The aim is to find the biaxial strain in the (001) plane at which the in-plane stress of Pd2SiGe (P2_1) reaches 2.3 GPa, to within 0.1 GPa. This is determined from calculations with PET-OMat-S in UPET. Runs can be carried out at -2.4, -1.2, +1.2 and +2.4 %, and nowhere in between.

Starting at -2.4 %, the result is -0.5 GPa. At this stage the result is too low. It is known that more stretching needs more tensile stress, so the search moved to +1.2 %, which gave 1.1 GPa.

The last step went the right way but not far enough, so the next run is at +2.4 %. It gives 2.3 GPa. That is close enough to the target of 2.3 GPa, and the search stops after three runs.